This workflow looks for the biaxial strain in the (001) plane that brings the density of SrTiO3 (cubic perovskite) to 5.01 g/cm³, with a tolerance of 0.01 g/cm³. The calculations use PBEsol in VASP. The set of settings for which runs can be carried out is fixed to 0, +1, +2 and +3 %.

At 0 %, the first calculation gives 5.15 g/cm³. A result that is too high can be corrected with a known relation, namely that stretching a crystal usually lowers its density. Following it, the search continues at +2 %, which gives 5.01 g/cm³. The search is complete after two runs, because this value is within the tolerance.